Using GPAW 26.7.0 with PBEsol, we calculate the ionisation energy of 12 films that contain silicon one by one until one comes to 5.06 eV, within 0.10 eV. For each candidate, the band gap is known from earlier calculations and is shown below.

```
candidate          crystal structure                              film  band gap (eV)
SnSiO4(110)                   C222_1                             5.1 Å           2.69
Mg4SiGe(11-20)                  R-3m                             9.0 Å           0.44
Si2As2O(010)                  Cmc2_1                             6.3 Å           1.02
CaLi4MgSi2(11-20)                R3m                             6.7 Å           0.20
SiC(110)                 zinc blende                   9.3 Å, H-capped           1.90
SiGe2(11-20)                    P3m1                   5.9 Å, H-capped           1.43
Mg6SiGe2(001)                   Immm                            20.2 Å           0.20
Y2Si2O7(110)                    C2/m                            10.7 Å           4.28
Si3Cl(111)                         –  9 Å, H-capped, Cl at the surface           0.82
Si5Sn(010)                      Imm2                   5.9 Å, H-capped           1.05
Y2HfSiO7(010)                     Cm                            13.8 Å           3.95
Ge2SiN4(010)                  P2_1/m                             6.1 Å           1.38
```

For films that contain silicon, earlier results link a larger band gap to a higher ionisation energy in most cases. Candidates are picked with this in mind.

The first result, for Si5Sn(010), is 4.34 eV.

Since the value is below the target, we turn to SiC(110), with a larger band gap of 1.90 eV. It returns 5.09 eV.

With this, the crystal that was looked for is found.